### Films with (110) faces that contain phosphorus screened for a target minimum direct gap

This search covers 11 films with (110) faces that contain phosphorus. The goal is a minimum direct gap of 1.081 eV, within 0.060 eV. Candidates are calculated one at a time with LDA in VASP 6.6.1. The mean nearest-neighbour distance of each candidate was calculated earlier. The next table gives these values.

<table>
<tr><th>candidate</th><th>crystal structure</th><th>film</th><th>mean nearest-neighbour distance (Å)</th></tr>
<tr><td>BP(110)</td><td>zinc blende</td><td>7.9 Å</td><td>1.91</td></tr>
<tr><td>GaPO4(110)</td><td>C222_1</td><td>9.7 Å</td><td>1.59</td></tr>
<tr><td>Si6PN5O3(110)</td><td>–</td><td>14 Å, P at the surface</td><td>1.69</td></tr>
<tr><td>In2SbP(110)</td><td>–</td><td>9 Å, P at the surface</td><td>2.61</td></tr>
<tr><td>In3SbP2(110)</td><td>–</td><td>12 Å, Sb at the surface</td><td>2.54</td></tr>
<tr><td>Ga2SbP(110)</td><td>–</td><td>9 Å, P at the surface</td><td>2.43</td></tr>
<tr><td>InP(110)</td><td>–</td><td>12 Å, P at the surface</td><td>2.51</td></tr>
<tr><td>In5Sb3P2(110)</td><td>–</td><td>11 Å, P at the surface</td><td>2.66</td></tr>
<tr><td>ZnSnP2(110)</td><td>I-42d</td><td>7.9 Å</td><td>2.36</td></tr>
<tr><td>AlP(110)</td><td>zinc blende</td><td>9.6 Å</td><td>2.33</td></tr>
<tr><td>In3AsP2(110)</td><td>–</td><td>12 Å, As at the surface</td><td>2.52</td></tr>
</table>

Earlier data on films with (110) faces that contain phosphorus help here. In these, the minimum direct gap is mostly smaller where the mean nearest-neighbour distance is larger. This tells us which candidate to try. The first candidate is Si6PN5O3(110). Its minimum direct gap comes out as 1.924 eV. Too high. We move to a larger mean nearest-neighbour distance and choose AlP(110) (2.33 Å). The result is 1.236 eV. The last two results give a linear estimate. The target should lie at a mean nearest-neighbour distance of about 2.47 Å. Among those left, InP(110) is closest at 2.51 Å. It yields 1.046 eV. The value agrees with 1.081 eV within the tolerance. So this crystal is the one we wanted.